The aim was to find, among 9 crystals of space group Pmm2, one whose longitudinal speed of sound is 3.4 km/s to within 0.1 km/s. I used PET-MAD-S 1.6 in UPET 0.3.1 and calculated one candidate at a time. I start from the volumes per atom obtained in earlier calculations, which the table below gives for each candidate.

| candidate | volume per atom (Å³) |
|---|---|
| GaIn3As2N2 | 20.04 |
| WMoSiC | 12.92 |
| AlInSbAs | 28.69 |
| InAuPdPt | 16.91 |
| NbWSiC | 13.61 |
| BaNaLi4Si2 | 22.44 |
| GaInSbAs | 28.61 |
| Cd4TeSe3 | 30.38 |
| Hf2WMoSi4 | 16.28 |

For crystals of space group Pmm2, earlier results indicate that a larger volume per atom mostly goes with a smaller value of longitudinal speed of sound, and I chose the candidates with this in mind. My first calculation was for InAuPdPt. The result is 3.6 km/s. Too high, so I looked for a larger volume per atom and took GaIn3As2N2 (20.04 Å³). The result is 4.8 km/s. The rule of thumb failed for GaIn3As2N2, whose result moved away from the target. The volume per atom is not the only factor, so I went on with the search. Since the result is too high, the next candidate has a larger volume per atom. I chose AlInSbAs (28.69 Å³), which gives 4.3 km/s. That is too high, so I turned next to a crystal with a larger volume per atom: Cd4TeSe3, whose volume per atom is 30.38 Å³. It gives 3.4 km/s. I therefore take this crystal as the answer to the search, after four runs in total.